Among 11 sheets that contain lead, we look for one with an energy above the bulk within 0.010 J/m² of 0.237 J/m². Calculations with PBE+D3(BJ) in VASP 6.6.1 are run for one candidate at a time.

Earlier calculations give the mean nearest-neighbour distance of each candidate, as listed in the table below.

| candidate | form | mean nearest-neighbour distance (Å) |
|---|---|---|
| Tl2GePbTe2 | single layer | 2.82 |
| SiPbN2 | 2 layers | 1.89 |
| CdPb3O4 | single layer | 2.31 |
| Sn3PbO4 | single layer | 2.22 |
| TaPbPCl | 3 layers | 2.54 |
| SnPb3I8 | single layer | 3.22 |
| CdPbTe2 | 2 layers | 2.90 |
| MgPb3I8 | 2 layers | 3.10 |
| MnPbI2Cl2 | single layer | 2.75 |
| SnPbO2 | 3 layers | 2.28 |
| HfPbPN | single layer | 2.40 |

Earlier results for sheets that contain lead show that those with a larger mean nearest-neighbour distance mostly have a lower energy above the bulk. This guides the choice.

We begin with TaPbPCl. Its energy above the bulk comes out as 0.372 J/m². Too high. A larger mean nearest-neighbour distance should help, so the next candidate is CdPbTe2, with a mean nearest-neighbour distance of 2.90 Å. It gives 0.339 J/m². To bring the value down, we pick a crystal whose mean nearest-neighbour distance is larger: SnPb3I8, at 3.22 Å. The result is 0.194 J/m². The linear estimate from the last two results is a mean nearest-neighbour distance of about 3.13 Å. Of the crystals left, MgPb3I8, at 3.10 Å, is nearest, and it gives 0.205 J/m². Across four runs, no crystal was found that meets the requirement. The reasoning is as follows: the rule and the results gathered so far point to a mean nearest-neighbour distance between 2.90 Å and 3.10 Å, but none of the candidates still untried has a value in that window. The closest result was obtained for MgPb3I8, namely 0.205 J/m².